At which biaxial strain in the (0001) plane does the volume per atom of NaNbO3 (R3m) reach 12.530 Å³, within 0.020 Å³? We answer this with PW91 calculations in SIESTA. The available settings are -1.5, -0.75, 0, +0.75 and +1.5 %. Runs at any other setting are not possible.

At 0 %, the first run gives 12.730 Å³.
With the value too high, and knowing that stretching a crystal usually gives it more volume, we choose −1.5 %. This run gives 12.529 Å³.
This meets the target. The search is over after two runs.
To hit 12.530 Å³ exactly, the setting would be about −1.493 %, interpolated between the runs.